Matching a target minimum direct gap within single layers that contain selenium

Our aim is a crystal with a minimum direct gap of 2.3 eV, within 0.1 eV, among 11 single layers that contain selenium. We calculate candidates one after the other with PBEsol+D3 in SIESTA. For each candidate, the mean nearest-neighbour distance is already known from earlier calculations:

```
candidate     mean nearest-neighbour distance (Å)
ZnSnSe2                                      2.56
Bi2Se3                                       2.90
In3Se2S                                      2.59
GaInSe2                                      2.57
In2TeSe                                      2.74
Bi2Sb2Te3Se3                                 2.91
GaSe                                         2.45
SnSe2                                        2.74
Ga2SeS                                       2.40
ZnBi2Se4                                     2.77
BiSbSe3                                      2.86
```

Earlier results for single layers that contain selenium show that those with a larger mean nearest-neighbour distance mostly have a smaller minimum direct gap, and this guides the choice. The search begins with GaInSe2. Its minimum direct gap is 1.8 eV. The last value lies below the target, so the next candidate needs a smaller mean nearest-neighbour distance. We choose Ga2SeS (2.40 Å), which gives 2.5 eV. By linear estimate from the last two results, the target lies near a mean nearest-neighbour distance of 2.45 Å. The closest remaining candidate, GaSe at 2.45 Å, gives 2.3 eV. This crystal is the one the search looks for, so it ends here.